Among 9 films that contain ruthenium, we want the one whose density of states near the Fermi level lies within 0.05 states/eV per atom of 0.38 states/eV per atom. We calculate the density of states near the Fermi level for one candidate at a time with PBEsol, using the unnamed code. Previous calculations provide the mean nearest-neighbour distance for every candidate:

| candidate | crystal structure | film | mean nearest-neighbour distance (Å) |
|---|---|---|---|
| TiAlCoRu(110) | F-43m | 10.4 Å | 2.48 |
| Ni2PtRu3(100) | Pmma | 5.6 Å | 2.51 |
| RuB2(100) | Pmmn | 5.7 Å | 1.85 |
| Ir2Ru5B14(100) | – | 10 Å, Ir at the surface | 1.90 |
| CoIr2Ru(010) | Cm | 6.7 Å | 2.52 |
| Al4CoNiRu2(100) | I4/mmm | 6.2 Å | 2.48 |
| Co2Ru5B14(100) | – | 10 Å, Co at the surface | 1.87 |
| RuO2(110) | rutile | 12.6 Å | 1.92 |
| Fe2Ru5B14(100) | – | 10 Å, Fe at the surface | 1.87 |

In earlier results for films that contain ruthenium, candidates with a larger mean nearest-neighbour distance mostly showed a higher density of states near the Fermi level. That trend guides the selection here.

Run 1: CoIr2Ru(010), giving 1.59 states/eV per atom.

Since the value is too high, the next choice is RuB2(100), whose mean nearest-neighbour distance of 1.85 Å is smaller. It yields 0.36 states/eV per atom.

That meets the requirement, and this crystal is the one the search was after. The search took two runs.